Goal: among 12 crystals that contain iron, find one with a net spin moment per atom of 1.83 μB, within 0.04 μB. Net spin moment per atom is calculated one candidate at a time with vdW-DF-cx in SIESTA. All structures were relaxed with PBEsol before these calculations. Earlier calculations supply density of states near the Fermi level for all candidates, listed below.

```
candidate          DOS within 0.2 eV of the Fermi level (states/eV per atom)
TiFeCoNi (Pmm2)                                                         0.93
FeCoNiPd (Pmm2)                                                         1.04
FeNiPdPt (P4/mmm)                                                       0.90
FePt (CsCl type)                                                        1.40
MnFeCo2Ni4 (Pmm2)                                                       1.02
FeNiB (Ima2)                                                            0.79
Fe2NiPt (R-3m)                                                          0.88
Fe4Ru (Fmmm)                                                            0.97
CrFeGe (P6_3/mmc)                                                       0.82
Fe2Co2Ni (I4mm)                                                         1.27
CrFeTeSe (P3m1)                                                         0.51
GaFe2Au (P4/mmm)                                                        0.75
```

The choice follows a trend seen before in crystals that contain iron. A higher density of states near the Fermi level there mostly means a larger net spin moment per atom. GaFe2Au is run first and gives 1.21 μB. This lies below the target. A crystal with a higher density of states near the Fermi level is tried next: FeCoNiPd, at 1.04 states/eV per atom. The result is 1.34 μB. The result is below target, so Fe2Co2Ni, with a higher density of states near the Fermi level of 1.27 states/eV per atom, is next. It gives 1.82 μB. Match found after three runs: this is the crystal that was sought.